## Selection of a crystal by minimum direct gap from crystals of four elements

Among 8 crystals of four elements, we search for one with a minimum direct gap of 2.0 eV, within 0.1 eV. Candidates are calculated one at a time with PBEsol+D3(BJ) in PySCF. Structural relaxation preceded these calculations and was done with r2SCAN. The table lists the known mean atomic mass of every candidate.

| candidate | structure | mean atomic mass (u) |
|---|---|---|
| Al4SbAsP2 | R3m | 46 |
| Pb5TeSe2S2 | I-4m2 | 139 |
| Ca2SiGeO6 | Fm-3m | 28 |
| Sr2SiGeO6 | Fm-3m | 37 |
| CsPbI2Br | P4/mmm | 135 |
| CsGeI2Br | P4/mmm | 108 |
| Cd5TeSe2S2 | I-4m2 | 91 |
| AlGaInP3 | P3m1 | 51 |

Among crystals of four elements, a higher mean atomic mass has mostly gone with a smaller minimum direct gap in earlier results. The search uses this as a guide. The minimum direct gap of Cd5TeSe2S2, the first candidate, comes out as 0.3 eV. Since the value falls short of the target, Ca2SiGeO6 follows, with a lower mean atomic mass (28 u) and a result of 2.0 eV. The target of 2.0 eV is met by Ca2SiGeO6, at 2.0 eV, after two runs.